This section determines which pressure brings the lattice parameter c of Ni3PtSi3Ge (Pm) to 5.7411 Å within 0.0050 Å, using PET-OMat-S in UPET 0.3.1. Calculations are available only at 0, 3, 6 and 9 GPa.

The initial run is made at 0 GPa and gives 5.8534 Å. So far the value is too high. It is known that pressure usually shortens the lattice parameters. The next run accordingly used 3 GPa and obtained 5.8126 Å.

A straight line through the last two runs reaches the target at about 8.3 GPa. The nearest available setting is 9 GPa, which gives 5.7443 Å. The result is close enough to 5.7411 Å to lie within the tolerance, so the search stops here.